Search for the share of Pb replaced by Ge that brings the lattice parameter c of PbO2 (rutile) to 2.93 Å, within 0.03 Å. The values are calculated with PET-OMAD-S in UPET 0.3.1. The calculations can be done at 0, 25, 50, 75 and 100 % and at no other setting.

First run: 0 %, giving 3.42 Å. A value that is too high at an end setting leaves one direction open. The search takes that direction. 25 % gives 3.28 Å.

The value moved toward the target but did not reach it. A run further on, at 75 %, gives 3.02 Å. Draw a straight line through the last two results. It meets the target at roughly 92 %. Next run: 100 %, giving 2.88 Å. No setting meets the tolerance. 75 % and 100 % are neighbouring settings. The target 2.93 Å lies between their results, but neither result is close enough. The closer one is 100 %, with 2.88 Å. A straight line between the two results reaches the target at about 91 %.